Goal: a Debye temperature of 386.09 K, within 7.00 K, among 11 crystals that contain selenium. Candidates are calculated singly with PET-OMAD-S in UPET 0.3.1. Each candidate comes with its mean atomic mass, which is already known:

```
candidate           mean atomic mass (u)
La4SeS3 (Pm-3m)                     91.3
Zn2Hg2Te3Se (R3m)                  124.2
SnPb3Te2Se2 (C2/m)                 144.2
Pb5SeS4 (I4/mmm)                   124.3
Li2Al2TeSe3 (C2)                    54.0
Mg6Se5S (P-62m)                     47.7
GeSnSeS (R3m)                       75.6
Cd4Se3S (P-4m2)                     89.8
Li2Ga2Se3S (Cm)                     52.8
MgSe (rock salt)                    51.6
Al2CdSe4 (I-4)                      68.9
```

Earlier results hold a useful trend for crystals that contain selenium. Their Debye temperatures mostly fall as their mean atomic masses rise, so a higher mean atomic mass points to a lower Debye temperature, and this guides the choice.

First comes SnPb3Te2Se2, whose Debye temperature is 179.32 K.

This is too low, so the next candidate has a lower mean atomic mass: MgSe, at 51.6 u. It gives 382.13 K.

Its value matches the target of 386.09 K within the tolerance, so this is the crystal we were looking for.